This memo sets out a search among 11 oxygen vacancies for a defect formation energy of 6.648 eV within 0.100 eV, calculating one candidate at a time with PBE in VASP. Previous calculations provide the maximum shift of a host atom for each candidate, as follows.

```
candidate  crystal structure                                               defect  max. shift of a host atom (Å)
SrTiO3                  P4mm            O vacancy (4-fold site), cell of 39 atoms                            0.2
KLiTa2O6                Pmm2           O vacancy (next to 2 Ta), cell of 29 atoms                            0.1
AlGa2InO6                 Cm           O vacancy (next to 1 Ga), cell of 29 atoms                            0.3
Mg3ZnO4                 R-3m           O vacancy (next to 6 Mg), cell of 31 atoms                            0.0
NaScO2                  R-3m                          O vacancy, cell of 27 atoms                            0.1
LaScNb2O8                I-4            O vacancy (site 2 of 2), cell of 23 atoms                            0.2
Sc2GaInO6              P-3m1  O vacancy (next to 3 Ga and 1 Sc), cell of 29 atoms                            0.8
Lu2TaNbO8                 P2            O vacancy (site 1 of 4), cell of 23 atoms                            0.1
W2SiGeO8                Pmmm           O vacancy (next to 2 Si), cell of 35 atoms                            0.8
Mg3Zn4O7                 R3m            O vacancy (site 4 of 7), cell of 41 atoms                            0.3
Mg4SiGeO8               P3m1            O vacancy (site 3 of 4), cell of 27 atoms                            0.1
```

In oxygen vacancies, earlier calculations show the defect formation energy tending to be lower when the maximum shift of a host atom is larger. Candidates are chosen with this in mind.

The first candidate is the O vacancy in Mg3Zn4O7, with a defect formation energy of 5.313 eV. The value falls short of the target. We therefore moved to the O vacancy in Mg3ZnO4, whose maximum shift of a host atom is smaller at 0.0 Å, and obtained 6.641 eV. The result lies within tolerance of the target of 6.648 eV, so the search closes with this crystal.